Which of 8 crystals of space group I4mm that contain oxygen has a minimum direct gap of 1.659 eV, to within 0.040 eV, is determined by calculating one candidate after another with LDA in VASP 6.6.1. Prior to these calculations, all structures had been relaxed with PBEsol.

The mean atomic mass of each candidate is already known and is listed in the following table.

```
candidate  mean atomic mass (u)
TaSbO5                    54.67
WSnO5                     54.65
TaNbO5                    50.55
ZrTiPb2O6                 64.95
HfSnPb2O6                 80.76
WSiO5                     41.70
WGeO5                     48.07
HfWO5                     63.19
```

Candidates were chosen with reference to earlier results for crystals of space group I4mm that contain oxygen, which show that a higher mean atomic mass mostly goes with a larger minimum direct gap. The calculation for HfSnPb2O6, chosen as the first candidate, gives 2.639 eV. This result is too high, so a crystal with a lower mean atomic mass is taken next: TaSbO5, with a mean atomic mass of 54.67 u. It gives 1.965 eV. Assuming a linear relation between the last two points, the target corresponds to a mean atomic mass of roughly 42.82 u. Among the candidates left, WSiO5 is closest at 41.70 u, and it yields 1.675 eV. This is within the tolerance of the target, 1.659 eV, and this crystal is therefore identified as the one sought. The search ended after three runs.